Screening of sheets that contain selenium for a set ionisation energy

Here, 9 sheets that contain selenium are candidates, and the task is to find one whose ionisation energy is 4.615 eV, within 0.050 eV. Ionisation energy is calculated for each in turn with LDA in VASP 6.6.1. The crystal structures had been relaxed with rev-vdW-DF2 before these calculations.

Earlier calculations give the band gap for each candidate, as listed below.

\begin{tabular}{lrr}
\hline
candidate & form & band gap (eV) \\
\hline
Ge4SeS3 & single layer & 1.116 \\
MoSe2 & single layer & 1.514 \\
SnSe & 2 layers & 0.746 \\
CdPSe3 & single layer & 1.215 \\
Sc2Ge2Se5 & single layer & 0.869 \\
GeSnSe2 & 4 layers & 0.590 \\
GeSe & 4 layers & 0.781 \\
Ge4Te2SeS & 2 layers & 0.577 \\
Ge2SeS & single layer & 1.186 \\
\hline
\end{tabular}

Among sheets that contain selenium, a larger band gap has mostly gone with a higher ionisation energy in earlier results. The search uses this as a guide. For the first candidate, GeSnSe2, the result is 4.929 eV. Too high. Next comes Ge4Te2SeS, whose band gap is smaller at 0.577 eV, and it gives 4.660 eV. The search is complete, since this crystal's result is within the tolerance.